The biaxial strain in the (100) plane at which GaAlP2 (P-4m2) reaches a target minimum direct gap

At which biaxial strain in the (100) plane does the minimum direct gap of GaAlP2 (P-4m2) come to 2.068 eV, within 0.020 eV? We determine this with G0W0@PBE in ABINIT. A relaxation with PBEsol provides the crystal structures used here. Calculations are possible at -2.4, -1.6, -0.8 and 0 % and at no intermediate or further settings.

The first run, at 0 %, gives 2.304 eV. A first result above the target at the outermost setting leaves only one direction open. The search therefore turns to −0.8 % and finds 2.208 eV.

A linear estimate from the last two runs places the target near −1.97 %. We run at −1.6 %, the closest setting available, and obtain 2.057 eV. This is close enough to the target of 2.068 eV, which ends the search after three runs.

The table below lists every run described above in the order in which it was made.

| strain (%) | minimum direct gap (eV) |
|---|---|
| 0 | 2.304 |
| −0.8 | 2.208 |
| −1.6 | 2.057 |